Sought: a crystal among 8 crystals of three elements whose elastic constant C11 is 78.8 GPa, within 6.0 GPa. The elastic constant C11 is obtained with PW91 in SIESTA 5.4.2, for one candidate at a time. The following table lists the candidates together with their volume per atom, taken from earlier calculations.

```
candidate         structure  volume per atom (Å³)
ZnCd2Te3              I-4m2                  34.2
CdHgS2                 P3m1                  25.9
Al2NiRh              P4/mmm                  12.9
ZnCd2S3               I-4m2                  24.1
CsHgF3     cubic perovskite                  20.1
MgGeN2                 P3m1                  12.6
ZnCd2Se3              I-4m2                  27.8
LiNbO3                  R3c                  10.9
```

For crystals of three elements, earlier results indicate that the elastic constant C11 mostly falls as the volume per atom rises. Candidates were therefore chosen on this basis.

The calculation for the first candidate, ZnCd2S3, yields 91.8 GPa. With the result too high, CdHgS2 is taken next, as its volume per atom of 25.9 Å³ is larger. It gives 90.1 GPa. The last value lies above the target. Moving to a larger volume per atom, ZnCd2Se3 (27.8 Å³) is calculated, and 77.8 GPa is obtained. The target of 78.8 GPa is matched within the tolerance by this crystal, and the search was closed after three runs.